My goal was a minimum direct gap of 1.012 eV for W4Te3Se5 (P3m1), within 0.004 eV, by adjusting the strain along [1-100] under uniaxial stress. I did the calculations in VASP at the PBE+D3(BJ) level. I can't choose the setting freely. The runs can be done at -1.5, -1, -0.5 and 0 % and at no other values.

I started at 0 % and got 0.953 eV. The value from my first run was too low, and that run had used the last setting available in that direction. That left one side only, so I tried -0.5 % and got 0.981 eV. From a linear estimate based on the last two results, the target should lie near -1.05 %. I ran the closest available setting, -1 %, and got 1.009 eV. This is close enough to 1.012 eV, and the search ended with that run.